G0W0@HSE06 calculations in VASP 6.6.1 are run on 13 crystals that contain gallium, one at a time, until one shows a band gap of 0.701 eV within 0.100 eV. The crystal structures had been relaxed with HSE06 before these calculations.

The mean atomic mass of each candidate is known in advance and given below.

| candidate | mean atomic mass (u) |
|---|---|
| GaInAg2TeSe3 (P1) | 96 |
| Ga2Ag2TeSe3 (C2) | 90 |
| GaBN2 (R3m) | 27 |
| SrGaSiH (P3m1) | 47 |
| GaCuS2 (I-42d) | 49 |
| Ga2TeSe (Ima2) | 87 |
| Sc2GaN3 (C2/c) | 34 |
| AlGaAsP (Pmm2) | 51 |
| Ga2Cu2Se3S (C2) | 67 |
| Ga4InSb4P (I-4) | 91 |
| GaInAsP (Pmm2) | 73 |
| GaCuO2 (R-3m) | 41 |
| Ga2O3 (R-3c) | 37 |

Among crystals that contain gallium, a higher mean atomic mass has mostly gone with a smaller band gap in earlier results, and the search uses this.

The first calculation, for GaCuO2, gives a band gap of 2.860 eV.

To bring the value down, the next choice has a higher mean atomic mass: GaInAsP, with 73 u, giving 1.344 eV.

A linear estimate from the last two results places the target near a mean atomic mass of 87 u. The closest candidate left is Ga2TeSe, at 87 u, which yields 0.655 eV.

This crystal is the match, and the search concludes.